This section describes a search for the biaxial strain in the (100) plane at which the calculated in-plane stress of Ni2Ge (Pnma) equals −1.3 GPa within 0.2 GPa. All runs used PET-MAD-S 1.6 as implemented in UPET. Runs are available at -1, -0.5, +0.5 and +1 % and at no other settings.

A calculation at −1 % gives a value of −2.3 GPa. Given that more stretching needs more tensile stress, and that the value found so far is too low, the search continues at −0.5 %. The result there is −1.2 GPa. This meets the target within the tolerance, and the search is therefore complete.